## Choosing the pressure that gives NaCoO2 (R-3m) its target lattice parameter a

We seek the pressure at which NaCoO2 (R-3m) has a lattice parameter a of 2.89 Å (tolerance 0.01 Å). The lattice parameter a is calculated with PBE, using SIESTA 5.4.2. Calculations can only be run at the following settings: 0, 5, 10, 15 and 20 GPa.

At 0 GPa the result is 2.94 Å.

At present the value is too high. It is known that pressure usually shortens the lattice parameters, so the search moves to 10 GPa. This gives 2.89 Å. That is close enough to the target, so we stop here.